In this exercise, the elastic constant C33 of 10 crystals that contain sulfur is calculated one at a time with MACE-MPA-0 in MACE 0.3.16 until one comes within 3.00 GPa of 182.10 GPa. Known from earlier calculations, the volume per atom of each candidate is given in the following table.

| candidate | structure | volume per atom (Å³) |
|---|---|---|
| Cd2SeS | P-4m2 | 28.208 |
| SnPb4Se2S3 | I4/mmm | 28.089 |
| Zn3CdSe2S2 | R3m | 23.433 |
| Zn3HgSe2S2 | P3m1 | 23.634 |
| PdS | P4_2/m | 17.998 |
| Zn3Cd2Se2S3 | R3m | 24.002 |
| Mn2HgS3 | P3m1 | 24.048 |
| Al2TeS | P4/mmm | 21.809 |
| Cu2ZnSnS4 | I-42m | 20.410 |
| Zn3Be2Se4S | R3m | 20.618 |

Among crystals that contain sulfur, earlier results show that a larger volume per atom mostly goes with a lower elastic constant C33. We use this to choose the next candidate.

The first candidate is SnPb4Se2S3, with an elastic constant C33 of 104.82 GPa. Since the result is too low, we pick a crystal with a smaller volume per atom, namely Al2TeS (21.809 Å³), and get 99.50 GPa. The result for Al2TeS moved away from the target, against the rule of thumb, so volume per atom is not all that counts. The search goes on. With the value below the target, PdS is chosen for its smaller volume per atom of 17.998 Å³. It yields 183.78 GPa. Here the search ends, since this is the crystal we wanted.